# Locating a target band gap for YIn4N5 (I4/m) by varying the biaxial strain in the (001) plane

At what biaxial strain in the (001) plane does the band gap of YIn4N5 (I4/m) come to 1.34 eV, within a tolerance of 0.02 eV? This is settled by calculations at the mBJ level in VASP. Structural relaxation had been carried out in advance with r2SCAN. Calculations are, however, available only at -1.5, -0.75, 0, +0.75 and +1.5 %, so the answer must be drawn from these settings alone.

The calculation at 0 % returns 1.45 eV. The value exceeds the target. Since one run alone does not reveal the direction of change, a further calculation is performed at −1.5 %, yielding 1.63 eV. On a linear estimate, the target should be met at approximately +0.92 %. The closest setting on offer is +0.75 %, and there the result is 1.35 eV. With the target met to within the tolerance, nothing further is required.